Finding the share of Cl replaced by F at which NaCl (rock salt) reaches a chosen lattice parameter a

In this example we ask at which share of Cl replaced by F the lattice parameter a of NaCl (rock salt) reaches 5.71 Å, within 0.05 Å. We answer the question with calculations using PET-OMat-S in UPET. The calculations can be carried out only at the following settings: 0, 25, 50, 75 and 100 %.

The first run, at 25 %, gives 5.52 Å. The value is below the target, but one run alone does not show which way to move. A second run at 0 % yields 5.69 Å. Since this value is close enough to the target of 5.71 Å, the search is complete. It took two runs.